Volume per atom of Li2CN2 (I4/mmm) as a function of share of N replaced by P

The task is to locate the share of N replaced by P for which the volume per atom of Li2CN2 (I4/mmm) equals 23.898 Å³, with a tolerance of 0.600 Å³. All runs use PBEsol in VASP 6.6.1. Runs can be carried out at 0, 25, 50, 75 and 100 %, and at no other settings.

Starting at 50 %, the calculation returns 17.838 Å³. With the result below the target and no direction yet known, a second run at 0 % is needed. It gives 11.649 Å³.

The last two runs, joined by a straight line, point to roughly 99 %. Since 100 % is the nearest setting available, it is calculated next and gives 23.520 Å³. This lies within the tolerance, and the search ends.